The aim is to establish, by PBEsol calculations in the unnamed plane-wave code, the share of S replaced by Se at which the density of Cd2TeS (P3m1) equals 5.459 g/cm³ to within 0.010 g/cm³. Calculations can only be run at the following settings: 0, 33.3, 66.7 and 100 %.

Starting at 33.3 %, the value obtained is 5.572 g/cm³. This is too high, and a single run does not show which way to go, so a second run was made at 0 %. It gives 5.465 g/cm³. The value falls within tolerance, which concludes the search after two runs.